The question for InSe (single layer) is at which biaxial strain in its plane its maximum zone-centre phonon frequency without LO shift reaches 221.8 cm⁻¹, within 0.7 cm⁻¹. We are answering it with r2SCAN calculations in VASP 6.6.1. Runs are only possible at 0, +1, +2 and +3 %.

We started at 0 % and got 230.0 cm⁻¹. A value that is too high from the very end of the range narrows things down to one side. Our next run therefore used +1 %, and it returned 225.8 cm⁻¹. A linear estimate from the last two runs points to about +2.0 %. The nearest available setting is +2 %, and it gives 221.3 cm⁻¹. That is within the tolerance, so the search ends here after three runs.